# Tuning the density of MgZn3S4 (P3m1) by biaxial strain in the (0001) plane

Calculations with PBEsol, carried out in the unnamed plane-wave code, are used to find the biaxial strain in the (0001) plane that brings the density of MgZn3S4 (P3m1) to 3.55 g/cm³, within 0.01 g/cm³. The data cover the settings -1.5, -0.75, 0, +0.75 and +1.5 % and no others.

The first run, at 0 %, gives 3.62 g/cm³. Given that stretching a crystal usually lowers its density, and that the present result is too high, the search continues with +0.75 %. The value there is 3.58 g/cm³.

On a straight line through the previous two results the target falls at about +1.31 %. Running at +1.5 %, the nearest setting, gives 3.55 g/cm³. Here the result is close enough to 3.55 g/cm³ to fall within the tolerance, which ends the search.

For reference, the runs appear here in the order in which they were made.

\begin{tabular}{lr}
\hline
strain (\%) & density (g/cm³) \\
\hline
0 & 3.62 \\
0.75 & 3.58 \\
1.5 & 3.55 \\
\hline
\end{tabular}